### Share of B replaced by Ga as a control on the volume per atom of BN (P-6m2)

The task is to find the share of B replaced by Ga at which the volume per atom of BN (P-6m2) reaches 9.8 Å³, within 0.2 Å³, using rev-vdW-DF2 calculations in VASP 6.6.1. The available settings were limited to 0, 16.7, 50, 83.3 and 100 %.

The search begins at 83.3 %, with a result of 12.8 Å³. The result lies above the target. To find out which way to move, the next run is made at 16.7 %, which gives 9.7 Å³. Here the target of 9.8 Å³ is met within the tolerance, after two runs in total. Exactly 9.8 Å³ would, by interpolation between the runs, correspond to about 18.8 %.